Tuning the density of states near the Fermi level of Mn3Ni3AsP2 (P-6) by biaxial strain in the (0001) plane

We determine the biaxial strain in the (0001) plane for which the density of states near the Fermi level of Mn3Ni3AsP2 (P-6) equals 0.55 states/eV per atom within 0.01 states/eV per atom, and we do so by running PBEsol calculations in Quantum ESPRESSO. We can only run the calculations at -2.4, -1.2, 0, +1.2 and +2.4 %.

We start at 0 % and obtain 0.63 states/eV per atom. Because the result is too high and one run gives no direction, we add a run at +2.4 %, which yields 0.71 states/eV per atom. The last two runs suggest, by a straight line, that the target lies at about -2.4 %. We therefore run at -2.4 %, the closest available choice, and get 0.54 states/eV per atom. Since the value is within the tolerance, the search ends.